### The biaxial strain in the (010) plane at which ZrTi2Pb3O9 (Pmm2) reaches a chosen band gap

This section determines the biaxial strain in the (010) plane for which ZrTi2Pb3O9 (Pmm2) attains a band gap of 1.85 eV, to within 0.01 eV, using PBEsol calculations in VASP 6.6.1. Runs can be carried out only at -4.5, -3, -1.5 and 0 %, so the answer has to be found among these settings.

As a starting point, a run at 0 % yields 2.02 eV.

The search began at one of the two extreme settings, and the value obtained there was too high. This leaves only the settings on a single side as options, and -3 % was run next. It gave 1.93 eV.

A straight line through the last two results reaches the target at about -5.7 %. The nearest available setting is -4.5 %, which gives 1.85 eV.

This is close enough to the target to end the search, which took three runs in total.